Goal: find the shear strain between [001] and [010] at which the band gap of Si8GeSnC10 (Pm) is 0.910 eV, give or take 0.006 eV. The calculations are done with PBEsol in VASP. The available settings are 0, +1.8, +3.6 and +5.4 %, and no others can be run.

We start at 0 % and get 0.931 eV.

The first run already used the setting at one end of the range, and the result came out too high. That leaves only the settings on one side, so the next run uses +3.6 %, which gives 0.874 eV.

A linear estimate based on the last two runs lands at about +1.3 %. The run at the nearest setting, +1.8 %, gives 0.914 eV.

This is close enough to the target of 0.910 eV, which ends the search after three runs.